Search among crystals that contain tantalum for a set minimum direct gap

Using GPAW 26.7.0 with r2SCAN, we calculate the minimum direct gap of 11 crystals that contain tantalum one by one until one comes to 2.30 eV, within 0.06 eV. Earlier calculations already provide the formation energy for every candidate, listed here.

| candidate | structure | formation energy (eV/atom) |
|---|---|---|
| Ca2TaBiO6 | C2/m | -2.721 |
| Ta2O5 | Cmmm | -3.065 |
| TaFeSb | half-Heusler | -0.196 |
| ScTaO4 | Cmc2_1 | -3.335 |
| LaTa2AlSe8 | C2 | -1.017 |
| LuTaO4 | P-4m2 | -3.318 |
| TaNO | P2_1/c | -2.170 |
| TaAgO3 | R-3c | -2.218 |
| TaPb2BiO6 | R-3 | -1.878 |
| Ba2TaBiO6 | Fm-3m | -2.734 |
| ScTaPb2O6 | P4/mmm | -2.542 |

Earlier results for crystals that contain tantalum show that those with a higher formation energy mostly have a smaller minimum direct gap. This guides the choice of candidates.

Starting with ScTaO4, we obtain 4.12 eV.

Since the value is above the target, we turn to LaTa2AlSe8, with a higher formation energy of -1.017 eV/atom. It returns 0.76 eV.

Linear estimate from the last two results: a formation energy of about -2.079 eV/atom. The nearest remaining candidate, TaNO at -2.170 eV/atom, gives 2.57 eV.

A linear estimate from the last two results gives a formation energy of about -1.998 eV/atom. The closest remaining candidate is TaPb2BiO6, at -1.878 eV/atom, which yields 2.28 eV.

With this, the crystal that was looked for is found.